The task is to find, among 10 crystals that contain nitrogen, a crystal with an elastic constant C44 of 40.9 GPa to within 3.0 GPa. Each candidate is calculated in turn with PET-OMat-S in UPET 0.3.1. The table below gives the formation energy of each candidate, taken from earlier calculations.

| candidate | formation energy (eV/atom) |
|---|---|
| ZrTi3Nb2N6 (P4/mmm) | -1.475 |
| YScAlN3 (P3m1) | -1.517 |
| GaIn5N6 (P31m) | -0.045 |
| Sc2GaN3 (P-3m1) | -1.303 |
| V4CN3 (Pm-3m) | -0.895 |
| LaMgBN (P4/nmm) | -0.715 |
| W3MoN4 (P-6m2) | -0.263 |
| CrRuN2 (P3m1) | -0.087 |
| AlWCN (P3m1) | -0.255 |
| Mn6PtOsN2 (P4/mmm) | -0.282 |

The choice of candidates was guided by earlier results for crystals that contain nitrogen, in which a higher formation energy mostly came with a lower elastic constant C44.

For the first candidate, Sc2GaN3, the calculation gives 72.5 GPa. This is too high, so a crystal with a higher formation energy comes next: LaMgBN, whose formation energy is -0.715 eV/atom. It gives 39.5 GPa. This is the crystal that was sought, and the search ends here.